Goal: find the thickness of a film with (111) faces at which the mean nearest-neighbour distance of NiAs2 (fluorite) reaches 2.474 Å, within 0.001 Å. We run PBEsol calculations in VASP. The setup allows runs at 6.7, 10, 13.4 and 16.7 Å and at no other settings.

We begin with 16.7 Å, which yields 2.485 Å. Since the first run already uses an extreme setting and its value is too high, the search can only move one way. 10 Å is next and gives 2.474 Å. That is within the tolerance. The search takes two runs in total.